At which pressure does the mean nearest-neighbour distance of GeSb2S4 (I-4m2) come to 2.713 Å, within 0.001 Å? Calculations with PBE in CP2K give the answer. Keep in mind that runs exist for 0, 0.5, 1, 1.5 and 2 GPa only.

At 0 GPa, the first run gives 2.728 Å.

Given that the value is too high and that pressure usually brings the atoms closer together, the appropriate next setting is 1 GPa. It yields 2.713 Å.

That is close enough to the target of 2.713 Å, and the search ends after two runs.